Calculations with PBE in GPAW 26.7.0 are used to find at which biaxial strain in the (0001) plane the minimum direct gap of KNbSe2 (P6_3/mmc) comes to 1.314 eV, within 0.010 eV. Runs could be performed at -3, -2, -1 and 0 % and at no other settings.

At 0 %, the first run yields 1.113 eV. With the first run placed at the extreme end of the range and its result too low, the search could only move in one direction. −1 % was therefore tried next, giving 1.202 eV. By a linear estimate from the last two runs, the target lies at about −2.3 %. At −2 %, the nearest setting available, the value is 1.287 eV. Going further in the same direction, a run at −3 % gives 1.315 eV. At −3 %, with 1.315 eV, the target of 1.314 eV is met.

For reference, the following table gathers every run described above in the sequence in which it was made.

| strain (%) | minimum direct gap (eV) |
|---|---|
| 0 | 1.113 |
| −1 | 1.202 |
| −2 | 1.287 |
| −3 | 1.315 |